Among 14 crystals of three elements, the one with a heat capacity at 300 K of 24.85 J/(K·mol of atoms), within 0.20 J/(K·mol of atoms), is sought. The heat capacity at 300 K is calculated for one candidate at a time with PET-OMAD-S in UPET.

For each candidate, the mean nearest-neighbour distance has been obtained in earlier calculations. These values are collected in the table below.

| candidate | structure | mean nearest-neighbour distance (Å) |
|---|---|---|
| LiZnCu2 | Heusler | 2.5020 |
| Al4Sb3As | P3m1 | 2.5856 |
| NaCaP | P-62m | 2.8831 |
| KCdBi | P4/nmm | 3.2092 |
| PdPtAs4 | P2_1/c | 2.4531 |
| MgHgS2 | P3m1 | 2.4753 |
| NbFeBi | half-Heusler | 2.6011 |
| ZnGa2Se4 | I-4 | 2.4269 |
| IrAsSe | P2_13 | 2.4563 |
| GaIn3As4 | P-43m | 2.5396 |
| ZrNb3C4 | Pm-3m | 2.2502 |
| NaMgSb | P4/nmm | 2.9760 |
| CaPd2P2 | I4/mmm | 2.4676 |
| InB3N4 | P-43m | 1.7054 |

Candidates were chosen with reference to earlier results for crystals of three elements, which show that a larger mean nearest-neighbour distance mostly goes with a higher heat capacity at 300 K.

For ZnGa2Se4, the first candidate, the heat capacity at 300 K is calculated to be 23.79 J/(K·mol of atoms). With the result below the target, GaIn3As4 is selected next for its larger mean nearest-neighbour distance of 2.5396 Å. This yields 23.78 J/(K·mol of atoms). The rule of thumb is not followed by GaIn3As4, whose result moved away from the target. Factors other than the mean nearest-neighbour distance therefore play a role, and the search is continued. A crystal with a larger mean nearest-neighbour distance is required because the result lies below the target. NbFeBi, with a mean nearest-neighbour distance of 2.6011 Å, is calculated next and gives 23.66 J/(K·mol of atoms). The result for NbFeBi departs from the target despite the rule of thumb. Since the mean nearest-neighbour distance is evidently not all that matters, the search is continued with the remaining candidates. As the value falls short of the target, a candidate with a larger mean nearest-neighbour distance is chosen, namely NaCaP (2.8831 Å), which yields 24.05 J/(K·mol of atoms). As the value falls short of the target, a candidate with a larger mean nearest-neighbour distance is chosen, namely NaMgSb (2.9760 Å), which yields 24.76 J/(K·mol of atoms). A value of 24.76 J/(K·mol of atoms) is obtained for NaMgSb, which meets the target after five runs.